Among 14 crystals that contain indium, we look for one whose volume per atom equals 13.8 Å³, within 0.6 Å³, calculating one candidate after another with PET-OMAD-S in UPET. The mean atomic mass of each candidate is already known and appears in the table below.

```
candidate,mean atomic mass (u)
Ga4InSb5 (R3m),100
GaInTe2 (R-3m),110
ScGa2In3N6 (Cm),51
In2Pd (antifluorite),112
In4Cu4Se7S (Imm2),81
In2H2C (I-4m2),49
TaVIn2O8 (Amm2),49
In2AuSb2 (P-1),134
AlGa4InSb6 (Cm),96
InAgO2 (R-3m),64
InP (rock salt),73
AlGa2InAs4 (I-42m),73
YAlInN3 (C2/m),45
InAu3 (Cu3Au type),176
```

Earlier results for crystals that contain indium show that those with a higher mean atomic mass mostly have a larger volume per atom. This guides the choice of the next candidate. A calculation on InAgO2 opens the search and returns 14.7 Å³. Since the value is too high, the next choice is ScGa2In3N6, with a lower mean atomic mass of 51 u. The calculation returns 13.9 Å³. With this result, the crystal matches the target, and the search finishes.